## Search among crystals of space group Cmmm that contain nitrogen for a target bulk modulus

Among 12 crystals of space group Cmmm that contain nitrogen, we looked for a bulk modulus of 138.48 GPa to within 5.00 GPa, calculating one candidate at a time with PET-OMat-S in UPET.

Earlier calculations had given the formation energy for every candidate, as shown in the following table.

```
candidate  formation energy (eV/atom)
YAlIn2N4                        -0.52
YZr2InN4                        -1.19
NbBrN                           -0.58
ZrV3N4                          -1.15
Ti2Ta2CN                        -0.84
ScInN2                          -0.81
Zr3MoN4                         -1.41
Hf4CN                           -0.98
ZrHfTi2N4                       -1.76
Sc2AlInN4                       -1.12
Hf3MoN4                         -1.44
Ti3MoN4                         -1.39
```

The choice followed earlier results for crystals of space group Cmmm that contain nitrogen, in which a higher formation energy was mostly accompanied by a lower bulk modulus.

The first candidate was Ti2Ta2CN, and its bulk modulus came out as 221.36 GPa. Too high. The next candidate, NbBrN, had a higher formation energy of -0.58 eV/atom and came out at 115.95 GPa. Too low. The next candidate, ScInN2, had a lower formation energy of -0.81 eV/atom and came out at 178.92 GPa. The search ended without a match. Based on the results so far and the rule that guided the search, the wanted crystal should have had a formation energy between -0.81 eV/atom and -0.58 eV/atom, but none of the untried candidates fell in that range. The closest result was that of NbBrN, at 115.95 GPa.